At what pressure does SrTe (rock salt) reach a density of 4.740 g/cm³, within 0.010 g/cm³? To find out, I run calculations with PBE in CP2K. For reference, the settings that can be run are 0, 0.5, 1 and 2 GPa. Values in between cannot be computed directly.

The run at 0 GPa comes out at 4.675 g/cm³. So far the result is too low. It is known that pressure raises the density. That points to 0.5 GPa as the next setting, and it gives 4.745 g/cm³.

This lies within the tolerance of the target, so the search ends here. An interpolation between runs gives about 0.464 GPa for exactly 4.740 g/cm³.